**Which strain along [001] under uniaxial stress gives AgSbS2 (C2/c) the transverse strain I want**

Goal: a transverse strain of 0.600 % for AgSbS2 (C2/c), within 0.060 %, by adjusting the strain along [001] under uniaxial stress. Calculations: PBE, VASP. The only settings available for runs are -1.5, -0.75, +0.75 and +1.5 %.

First run: -0.75 %, result 0.296 %. The result so far is too low. Since a crystal that is stretched in one direction usually shrinks across it, I moved to -1.5 %, which gives 0.612 %. This lies within the tolerance, which ends the search after two runs. For exactly 0.600 %, interpolation between the runs gives about -1.472 %.